Searching crystals of space group R-3m for a target basal-plane phonon-limited electron mobility at 300 K

Candidates from a set of 10 crystals of space group R-3m are calculated one at a time with r2SCAN in VASP, until one shows a basal-plane phonon-limited electron mobility at 300 K of 164 cm²/(V s) within 9 cm²/(V s). For the mobility, the bands were fitted to HSE06 in VASP, and the electron–phonon couplings come from a GGA in Quantum ESPRESSO.

Earlier calculations report the band gap of all candidates, and the table below summarises these values.

| candidate | band gap (eV) |
|---|---|
| GaAuS2 | 1.0 |
| MgHgO2 | 2.3 |
| Sr2TeS | 2.1 |
| Sr2SeS | 2.7 |
| CaZn3O4 | 2.2 |
| InAuS2 | 1.3 |
| LiInSe2 | 1.3 |
| MgHfN2 | 1.6 |
| BAs | 0.5 |
| AlAgS2 | 2.1 |

Earlier results for crystals of space group R-3m show that those with a larger band gap mostly have a lower basal-plane phonon-limited electron mobility at 300 K, and this trend guides the choice among the candidates. The search begins with CaZn3O4, which yields 232 cm²/(V s). Being above the target, this points to a crystal with a larger band gap, and MgHgO2, at 2.3 eV, yields 169 cm²/(V s). With this result, the search finds the crystal that matches the target of 164 cm²/(V s).